## Finding a wanted mean nearest-neighbour distance among crystals of space group R3m

Among 9 crystals of space group R3m, we look for a mean nearest-neighbour distance of 2.698 Å, with a tolerance of 0.030 Å. The mean nearest-neighbour distance is calculated with rev-vdW-DF2 in VASP, one crystal after another. The known mean atomic mass of each candidate is given in the following table.

```
candidate   mean atomic mass (u)
In2GeTe2S2                 88.80
Ta2GaC                    110.91
TiTeSe                     84.81
SiSn2Pb                   118.18
SnPbI2Br2                 123.25
MgZnSeS                    50.18
SnS                        75.38
GaB3As2N2                  35.00
NiPtS2                     79.47
```

For crystals of space group R3m, earlier results suggest that the mean atomic mass and the mean nearest-neighbour distance tend to rise together. That helps in choosing which candidate to try.

We start with SnPbI2Br2, which gives 3.103 Å.

Since the value is too high, we move to In2GeTe2S2, which has a lower mean atomic mass (88.80 u). The result is 2.703 Å.

This is the crystal we were after, which ends the search after two runs.